Screening single layers by electron affinity

Which of 13 single layers comes to an electron affinity of 0.848 eV, within 0.200 eV, is found by calculating the candidates one after another with RPBE in GPAW 26.7.0. The crystal structures used here had been relaxed beforehand with a different method, PBEsol.

Here is the band gap for each candidate, as found in earlier calculations.

| candidate | band gap (eV) |
|---|---|
| ZrSeS | 0.7 |
| CrGeTe3 | 0.3 |
| Sb2Te3 | 0.8 |
| ZrPtSn2S8 | 1.2 |
| Hf2SnO6 | 3.6 |
| CrSnTe3 | 0.2 |
| Mo2SeS3 | 1.7 |
| Al3BN4 | 3.4 |
| ZrMo2O8 | 3.0 |
| CrSiTe3 | 0.4 |
| AlB3N4 | 4.6 |
| AlN | 3.7 |
| TiSn2S6 | 0.7 |

Earlier results for single layers show that those with a larger band gap mostly have a smaller electron affinity. This trend guides the choice among the candidates. First in line is Hf2SnO6, with a result of 4.246 eV. Too high, so we move to a larger band gap. The choice is AlB3N4, whose band gap is 4.6 eV, and its result is 0.834 eV. The value now falls within the accepted range around the target, so this is the crystal the search was after.